This search goes through 10 crystals that contain magnesium to find one with a maximum zone-centre phonon frequency without LO shift of 554 cm⁻¹ within 10 cm⁻¹. Candidates are calculated one by one using MACE-MPA-0 in MACE 0.3.16.

For each candidate, the volume per atom is known from previous calculations:

```
candidate           volume per atom (Å³)
Mg2Co (P6_222)                      17.2
Mg2ZnPbTe4 (R3m)                    36.3
Mg4ZnO5 (C2/m)                       9.7
MgZn2PbTe4 (P-4m2)                  35.3
K2MgO2 (Immm)                       18.7
Mg2ZnGeO4 (P4/mmm)                  11.0
Mg3Cd2Te2Se3 (R3m)                  31.1
MgCu2SiSe3S (Cm)                    21.7
Mg2CdSnO4 (Imm2)                    16.4
Mg4CuAs3 (P-6m2)                    21.6
```

The choice is guided by what earlier results show for crystals that contain magnesium: where the volume per atom is larger, the maximum zone-centre phonon frequency without LO shift is mostly lower. First we calculate MgCu2SiSe3S and get 427 cm⁻¹. To bring the result up, we choose Mg2ZnGeO4, whose volume per atom of 11.0 Å³ is smaller. Its result is 367 cm⁻¹. The result for Mg2ZnGeO4 breaks the rule of thumb, a reminder that the volume per atom is not the only factor. The search continues. To bring the result up, we choose Mg4ZnO5, whose volume per atom of 9.7 Å³ is smaller. Its result is 546 cm⁻¹. With this result, the crystal we were after has been found.